The task was to find, among 8 sheets that contain chromium, one whose band gap was 1.49 eV within 0.03 eV. Candidates were calculated one at a time with r2SCAN in the unnamed plane-wave code.

Values of mean nearest-neighbour distance for all candidates were already available from earlier calculations:

| candidate | mean nearest-neighbour distance (Å) |
|---|---|
| CrSe2 | 2.4942 |
| CrOF | 1.9513 |
| CrIO | 2.2180 |
| Cr4BrCl3O4 | 2.1058 |
| Cr4Br3ClO4 | 2.1301 |
| Cr2BrClO2 | 2.1177 |
| CrBrO | 2.1426 |
| CrClO | 2.0938 |

In earlier results for sheets that contain chromium, the band gap was mostly smaller when the mean nearest-neighbour distance was larger. The candidates were chosen with this in mind.

The search began with CrBrO, at 1.41 eV.

Since the result was too low, we chose Cr4Br3ClO4, with a smaller mean nearest-neighbour distance of 2.1301 Å. It gave 1.47 eV.

This was the crystal being looked for, and the search ended there.